Among 13 crystals that contain titanium, we look for one with a formation energy of -0.625 eV/atom within 0.070 eV/atom, calculating the formation energy with PET-OMat-S in UPET 0.3.1 for one candidate at a time.

The following table shows the mean nearest-neighbour distance of each candidate, taken from earlier calculations.

| candidate | structure | mean nearest-neighbour distance (Å) |
|---|---|---|
| Ti2Al3AgRu4 | P4mm | 2.61 |
| TiAu3 | I4/mmm | 2.86 |
| TiNbCo4 | F-43m | 2.49 |
| TiNi3Cu3W | Pmm2 | 2.52 |
| ZrTiN2 | P-6m2 | 2.20 |
| ZrHf2TiSi4 | Pmmm | 2.68 |
| TiCo2Bi | Heusler | 2.70 |
| TiV3Mo8 | P-4m2 | 2.73 |
| ScTiN2 | P-3m1 | 2.18 |
| Ti2Ta2CN | Cmmm | 2.10 |
| Ti3NiSi8 | Cmmm | 2.51 |
| HfTiSi | P4/nmm | 2.70 |
| TiMo3N2 | Imm2 | 2.09 |

For crystals that contain titanium, earlier results link a larger mean nearest-neighbour distance to a mostly higher formation energy, and the search relies on this link.

The first candidate is ZrHf2TiSi4, and its formation energy comes out as -0.478 eV/atom. The result is too high. A smaller mean nearest-neighbour distance points to Ti2Al3AgRu4, with 2.61 Å, and the calculation gives -0.600 eV/atom. The value lies within the tolerance, so this is the crystal in question and no further candidates need checking.